Screening of crystals of three elements for a target volume per atom

One of 12 crystals of three elements is to be identified whose volume per atom comes to 19.35 Å³, within 0.50 Å³. The candidates are calculated in turn with SevenNet-0 in SevenNet.

The candidates are listed below with their mean atomic mass, which is known beforehand.

```
candidate,mean atomic mass (u)
V2GeSn (R3m),73.31
In3SbAs2 (P3m1),102.68
VCr5Si2 (P-4m2),45.89
Ga3InO6 (Pc),42.00
Fe2MoB4 (Immm),35.84
Rb2Ni3S4 (Fmmm),52.81
Ta3SnS6 (P6_3/mcm),85.39
GdGa3O6 (C2/m),46.24
V2AlCu (P3m1),48.10
HfTaC2 (P2/m),95.87
BaBiO3 (C2/m),78.86
CuAuSn2 (Pnnm),124.48
```

Among crystals of three elements, a higher mean atomic mass has mostly gone with a larger volume per atom in earlier results, and the choice is made accordingly.

The search begins with V2AlCu. Its volume per atom is 13.86 Å³.

Too low a result calls for a higher mean atomic mass. The candidate V2GeSn, at 73.31 u, gives 19.44 Å³.

The crystal sought has thereby been found, after two runs in total.